Calculations with VASP at the PBEsol level are employed to determine the biaxial strain in the (001) plane at which the density of Li2Zn5Pt5 (Cmm2) equals 11.24 g/cm³ within 0.01 g/cm³. Calculations are available only at -1.5, -1, -0.5 and 0 %, so the answer has to be drawn from these settings.

The first run, at 0 %, gives 11.09 g/cm³. The result so far was too low, and since stretching a crystal usually lowers its density, the next run used −1 %, which gave 11.23 g/cm³. As this result falls within the tolerance around the target of 11.24 g/cm³, the search stopped at this point.